Calculations with MACE-MPA-0, performed in MACE, are used to locate the share of Ni replaced by Pt at which MnFeNi5Pd (Amm2) has a lattice parameter c of 7.8330 Å, within 0.0020 Å. Calculations are available only at the following settings: 0, 40, 60, 80 and 100 %.

The first run, at 100 %, gives 7.8372 Å.

Since the first run already used an extreme setting and its result came out too high, there was no choice about the direction of the next step. That step was 60 %, with a result of 7.7401 Å.

With the target enclosed by the runs at 60 % and 100 %, the search continues at 80 % and obtains 7.8278 Å.

No setting met the target. The results at 80 % and 100 %, which are neighbouring settings, bracket 7.8330 Å, yet neither lies within the tolerance. The closer of the two is 100 %, at 7.8372 Å, and a straight-line interpolation between them reaches the target near 91 %.